The aim is to find the biaxial strain in the (0001) plane at which SiO2 (P6_222) has a minimum direct gap of 6.458 eV (within 0.008 eV), using r2SCAN calculations carried out with the unnamed plane-wave code. Prior to computing the properties, each structure was relaxed with PBEsol. Only the settings -2.4, -1.2, 0, +1.2 and +2.4 % were accessible in the calculations.

Starting at 0 %, the calculation yields 6.420 eV. With the result too low and no direction yet known, a second calculation at +2.4 % gives 6.476 eV. Next, +1.2 % is chosen as the available setting nearest to +1.6 %, where a straight line through the last two results meets the target. It gives 6.457 eV. The result meets the target of 6.458 eV within the tolerance, which ends the search.